**Matching a wanted maximum zone-centre phonon frequency without LO shift within crystals that contain aluminium: a computational search**

We search 13 crystals that contain aluminium for one with a maximum zone-centre phonon frequency without LO shift of 406 cm⁻¹ (to within 30 cm⁻¹), calculating candidates one by one with MACE-MPA-0 in MACE.

For each candidate, the mean nearest-neighbour distance is already known from earlier calculations:

```
candidate     structure  mean nearest-neighbour distance (Å)
Al2Ga3Sb3As2         Cm                                 2.55
Al5Ga2BN8          P3m1                                 1.84
Al3InN4          I4/mmm                                 2.07
AlIn2AsP2          P3m1                                 2.50
BaNbAl2O6         I-42m                                 2.04
La2AlGaO6           R-3                                 2.04
GaAlSb2          Pmc2_1                                 2.68
ScNb3Al12          P4mm                                 2.76
ScAl2GaO6         I-42m                                 1.91
Y2ScAlO6           I4/m                                 2.00
Zn4AlGaO7      P6_3/mmc                                 1.97
Sc3AlIn3N7           Cm                                 2.21
YAlO3              C2/m                                 1.98
```

Among crystals that contain aluminium, a larger mean nearest-neighbour distance has mostly gone with a lower maximum zone-centre phonon frequency without LO shift in earlier results. We use this to pick candidates.

Zn4AlGaO7 comes first, and its maximum zone-centre phonon frequency without LO shift is 612 cm⁻¹. The value is above the target. The next candidate should have a larger mean nearest-neighbour distance. Sc3AlIn3N7 has 2.21 Å, and it gives 569 cm⁻¹. To bring the value down, the search moves to a larger mean nearest-neighbour distance and takes AlIn2AsP2 (2.50 Å), which gives 411 cm⁻¹. The search ends here, since this crystal is the one that matches 406 cm⁻¹.